Among 14 crystals that contain aluminium, we search for one with a band gap of 2.84 eV within 0.10 eV. Candidates are computed one by one using LDA (VWN) in FLEUR MaX-R8.1. All structures had previously been relaxed at the PBEsol level.

The table below lists the known mean atomic mass of every candidate.

<table>
<tr><th>candidate</th><th>mean atomic mass (u)</th></tr>
<tr><td>Al6Ir (I4/mmm)</td><td>50.59</td></tr>
<tr><td>Al2Ni2Cu (P3m1)</td><td>46.98</td></tr>
<tr><td>Al2GaCu2 (P3m1)</td><td>50.16</td></tr>
<tr><td>AlIn3N4 (P-43m)</td><td>53.43</td></tr>
<tr><td>AlGa3H12 (R-3m)</td><td>15.52</td></tr>
<tr><td>SmTi2AlN (P4/mmm)</td><td>57.42</td></tr>
<tr><td>Al2CoPt (P4/mmm)</td><td>76.99</td></tr>
<tr><td>GaAlN2 (P3m1)</td><td>31.18</td></tr>
<tr><td>AlN (zinc blende)</td><td>20.49</td></tr>
<tr><td>AlH3 (Fd-3m)</td><td>7.50</td></tr>
<tr><td>Al3InAu2 (Fmm2)</td><td>98.28</td></tr>
<tr><td>AlGa2InO6 (R3)</td><td>37.72</td></tr>
<tr><td>YAlO3 (I4/mcm)</td><td>32.78</td></tr>
<tr><td>Sc2AlInN4 (R-3m)</td><td>35.97</td></tr>
</table>

Among crystals that contain aluminium, a higher mean atomic mass has mostly gone with a smaller band gap in earlier results. The choice of candidates follows this trend.

The first candidate, Al6Ir, gives a band gap of 0.00 eV. A lower mean atomic mass is needed, and AlH3 (7.50 u) is calculated next, returning 2.76 eV. This identifies the crystal sought, which concludes the search.